Runs with RPBE in VASP are used to find the pressure at which the density of states near the Fermi level of Cr2GaCo (Heusler) equals 1.19 states/eV per atom within 0.01 states/eV per atom. Calculations are available only at the following settings: 0, 1.5, 3, 4.5 and 6 GPa.

Starting at 3 GPa, the run gives 1.16 states/eV per atom.

The result falls short of the target. A second run at 1.5 GPa, needed to find the direction, yields 1.18 states/eV per atom.

The search is complete, since the result now meets the target of 1.19 states/eV per atom within the tolerance. It used two runs.